Which of 9 crystals that contain germanium has a minimum direct gap of 0.45 eV, within 0.10 eV? We calculate the minimum direct gap for one candidate at a time with PBE+D3(BJ) in SIESTA. We took the crystal structures as relaxed beforehand with PBE. The mean atomic mass of each candidate is already known and is listed below.

```
candidate,structure,mean atomic mass (u)
Ge2N2O,Cmc2_1,37.9
Ge3N4,P6_3/m,39.1
Si7GeC8,P3m1,22.8
Si2Ge3SnN8,Pm,36.1
Ga4GeS8,C2/m,46.8
SiGe5N8,R-3m,35.9
Si5GeN8,R-3m,23.2
Si2GeN4,Cc,26.4
Sr2Ge,Pnma,82.6
```

Among crystals that contain germanium, a higher mean atomic mass has mostly gone together with a smaller minimum direct gap in earlier results. This helps us decide which candidate to try.

Our first choice is Si2Ge3SnN8. Its minimum direct gap is 2.07 eV. The result is above the target, so we pick a crystal with a higher mean atomic mass. Sr2Ge, at 82.6 u, gives 0.41 eV. The value agrees with the target within the tolerance, and the search is complete after two runs.